## Tuning the electron affinity of AgIO4 (I-42m) by thickness of a film with (110) faces

The goal is an electron affinity of 6.536 eV for AgIO4 (I-42m), within 0.020 eV. The setting varied is the thickness of a film with (110) faces. Calculations use PBE in VASP. The available settings are limited to 3.7, 7.4, 11.1 and 14.7 Å.

At 3.7 Å, the first run gives 6.102 eV. With 7.4 Å, the second run gives 6.290 eV. It is chosen because the first run, made at the end of the range, gave a value that is too low. Only one side of the range was left to search.

The change moved the value toward the target without reaching it. The next run continues in the same direction, at 11.1 Å. It gives 6.486 eV. The last step went in the right direction but not far enough. The next run goes further, to 14.7 Å. It gives 6.533 eV. The result matches the target of 6.536 eV within the tolerance. No further runs are needed.

The runs described above are listed below in chronological order.

```
thickness (Å),electron affinity (eV)
3.7,6.102
7.4,6.290
11.1,6.486
14.7,6.533
```